The biaxial strain in the (0001) plane is adjusted until the density of Nb3V3Sn2 (R32) lies within 0.01 g/cm³ of 8.54 g/cm³. Each run uses LDA as implemented in VASP. The calculations are available only at the following settings: -0.8, 0, +0.8 and +1.6 %.

A first calculation is made at 0 %. It yields 8.59 g/cm³.

The value obtained so far was too high. It is known that stretching a crystal usually lowers its density. The next run therefore used +0.8 %, on the side this points to. It gave 8.54 g/cm³.

With this result, the target of 8.54 g/cm³ is met within the tolerance. The search is complete.